Which of 12 crystals that contain platinum gives a density of states near the Fermi level of 0.20 states/eV per atom? We accept results within 0.04 states/eV per atom. Calculations use PBEsol in GPAW, one candidate at a time.

We already have mean nearest-neighbour distances for all candidates from earlier calculations. They are listed below.

| candidate | structure | mean nearest-neighbour distance (Å) |
|---|---|---|
| PtW2 | fluorite | 2.6046 |
| CoPt3SiGe3 | Pm | 2.4051 |
| CuPt2 | I4/mcm | 2.4803 |
| PtGe | P-6m2 | 2.4111 |
| Cu5Pt | P-3m1 | 2.5295 |
| CoPd2PtGe4 | Pm | 2.4191 |
| Nb2FePt3 | R-3m | 2.6336 |
| Fe3CoNiPt | P4mm | 2.4823 |
| Ti2NiPtSi4 | Pm | 2.4510 |
| Ni2PdPt | I-4m2 | 2.6022 |
| CuPt | Amm2 | 2.5567 |
| SrPt3O6 | Cmmm | 2.0375 |

We pick candidates using earlier results for crystals that contain platinum. In that group, mean nearest-neighbour distances and densities of states near the Fermi level mostly rise together. The first candidate is CuPt. Its density of states near the Fermi level comes out as 0.82 states/eV per atom. Above target. The next choice is CoPt3SiGe3, with a smaller mean nearest-neighbour distance of 2.4051 Å. Its result is 0.31 states/eV per atom. Since the value is too high, we look for a smaller mean nearest-neighbour distance. SrPt3O6 has 2.0375 Å. It gives 0.16 states/eV per atom. This crystal meets the target of 0.20 states/eV per atom within the tolerance. We stop here, after three runs.